**Which of the crystals that contain caesium has the wanted minimum direct gap**

Question: which of 11 crystals that contain caesium has a minimum direct gap of 2.902 eV, within 0.200 eV? We calculate the minimum direct gap with G0W0@PBE in VASP 6.6.1, one candidate at a time. Before these calculations, the structures had been relaxed with PBE. For each candidate we already have the mean atomic mass:

```json
[
  {"candidate": "Cs2PtI3Cl3 (R3m)", "mean atomic mass (u)": 105},
  {"candidate": "Cs2SiF6 (Fm-3m)", "mean atomic mass (u)": 45},
  {"candidate": "CsRbClF (P4mm)", "mean atomic mass (u)": 68},
  {"candidate": "CsNaCl2 (R-3m)", "mean atomic mass (u)": 57},
  {"candidate": "Cs2PtCl6 (Fm-3m)", "mean atomic mass (u)": 75},
  {"candidate": "CsLiMoO4 (F-43m)", "mean atomic mass (u)": 43},
  {"candidate": "CsBr (CsCl type)", "mean atomic mass (u)": 106},
  {"candidate": "Cs2Se (P2_1/c)", "mean atomic mass (u)": 115},
  {"candidate": "Cs2LiYCl6 (Fm-3m)", "mean atomic mass (u)": 57},
  {"candidate": "Cs5ICl4 (P4/mmm)", "mean atomic mass (u)": 93},
  {"candidate": "Cs2BrCl (R-3m)", "mean atomic mass (u)": 95}
]
```

Earlier results on crystals that contain caesium link the two properties. Where the mean atomic mass is higher, the minimum direct gap is mostly smaller, and this guides which candidate to try.

First candidate: CsBr. Its minimum direct gap comes out at 6.596 eV. The result is above the target, so we move to a higher mean atomic mass. Cs2Se has 115 u and gives 3.026 eV. So this is the crystal we were looking for.